We determine at what biaxial strain in the (001) plane the minimum optical phonon frequency of RuSi (P2_13) comes to 131 cm⁻¹ within a tolerance of 1 cm⁻¹. The calculations are carried out with PET-MAD-S 1.6 in UPET 0.3.1. Within the present set of calculations, the setting can take only the values 0, +1, +2 and +3 %, and values in between are not accessible.

A first calculation at 0 % gives a value of 138 cm⁻¹. With the first run placed at the outermost setting and its result above the target, every remaining candidate lies on one side. The next step is +1 %, and it gives 135 cm⁻¹. Drawing a straight line through the two most recent results, we estimate that the target is reached near +2.3 %. We therefore run at +2 %, the closest available setting, and obtain 131 cm⁻¹. This lies within the tolerance around the target of 131 cm⁻¹, so the search ends here after three runs.

The following table gives every run of the procedure in the sequence in which it was performed.

| strain (%) | min. optical phonon at Γ (cm⁻¹) |
|---|---|
| 0 | 138 |
| 1 | 135 |
| 2 | 131 |